We search 12 crystals that contain antimony for one with an estimated Vickers hardness of 4.01 GPa (to within 0.10 GPa), calculating candidates one by one with MACE-MPA-0+D3(BJ) in MACE.

Earlier calculations give the volume per atom of each candidate, listed below.

```
candidate       structure  volume per atom (Å³)
Al6SbAs2P3             Cm                22.130
In6SbAs2P3             Cm                28.034
In5Sb2AsP2            R3m                29.808
AlGa2SbAs2           Imm2                24.664
Al4Ga2SbAs3P2          P1                22.647
In4SbAs2P            P3m1                29.380
GaInSb2              P3m1                31.673
AlGa3In2Sb2As4         Cm                26.579
InAlSb2             P-4m2                31.634
Ga6SbAs2P3             Cm                22.362
GaInSb2               R3m                31.722
Al3Ga3SbAs3P2        P31m                22.767
```

In earlier results for crystals that contain antimony, candidates with a larger volume per atom were mostly those with a lower estimated Vickers hardness. This informs which one we try next.

Our first calculation, for GaInSb2 (R3m), yields 3.09 GPa. Since the value falls short, we try In4SbAs2P, whose volume per atom is smaller at 29.380 Å³. It gives 3.04 GPa. The result for In4SbAs2P moved away from the target, against the rule of thumb, so the volume per atom is not all that counts. We continue the search. Since the value falls short, we try AlGa3In2Sb2As4, whose volume per atom is smaller at 26.579 Å³. It gives 3.98 GPa. That matches the target of 4.01 GPa, so this is the crystal sought.